The task is to find, among 14 crystals that contain copper, one with a formation energy of −0.5044 eV/atom, within 0.0600 eV/atom. Candidates are calculated one by one with PBE in the unnamed code. We start from known values. Earlier calculations give the following mean nearest-neighbour distance for the candidates:

```
candidate             mean nearest-neighbour distance (Å)
LiHf4CuS8 (F-43m)                                    2.40
TiAlCu (P3m1)                                        2.69
FeCuC2O6 (R-3)                                       1.47
Fe3CoCuPd (Amm2)                                     2.53
InCu (P4/mmm)                                        2.87
Co2Cu (I4/mmm)                                       2.45
ZnGaCu2 (P4/mmm)                                     2.62
Cu3PtSn4 (P2/m)                                      2.66
NbCu3Se4 (P-43m)                                     2.46
GaCuSeS (I2_12_12_1)                                 2.35
GaInCuO4 (R3m)                                       2.00
Cu2AgSn (P4/mmm)                                     2.79
CdCu2GeSe4 (I-42m)                                   2.47
GaCuO2 (P3m1)                                        1.92
```

Among crystals that contain copper, earlier results link the two properties. When the mean nearest-neighbour distance is larger, the formation energy is mostly higher. The choice follows this.

For CdCu2GeSe4, the first candidate, the calculation gives −0.3424 eV/atom.

The last result is too high. So a crystal with a smaller mean nearest-neighbour distance is next: GaCuSeS, with 2.35 Å. It gives −0.5255 eV/atom.

The result is within the tolerance. The search ends with this crystal.